This memo tracks a search through 11 crystals that contain lanthanum for a formation energy of -1.871 eV/atom, within 0.100 eV/atom. Each candidate is run separately with r2SCAN in VASP. Earlier calculations give the following volume per atom for each candidate.

| candidate | volume per atom (Å³) |
|---|---|
| La3ScN (Pm-3m) | 27.786 |
| La2TaAlO7 (Cmmm) | 14.256 |
| LaAlS3 (R-3c) | 20.463 |
| LaScB2Se6 (R-3) | 25.526 |
| LaCu (Pnma) | 24.608 |
| LaYH2O4 (Pm) | 12.168 |
| LaYAu2O4 (P-6m2) | 17.970 |
| Li2LaIn (Heusler) | 22.517 |
| LaLuIn2O6 (I-42m) | 13.478 |
| LaScNb2O8 (I-4) | 12.508 |
| La2ScAlO6 (R-3) | 12.078 |

Among crystals that contain lanthanum, those with a larger volume per atom mostly have a higher formation energy as well, judging by earlier results. That shapes which candidate we try.

For the first candidate, LaScNb2O8, the formation energy is -3.384 eV/atom. The result is below target, so a larger volume per atom is called for. LaAlS3 has 20.463 Å³ and comes out at -1.814 eV/atom. So this is the one, and the search ends here.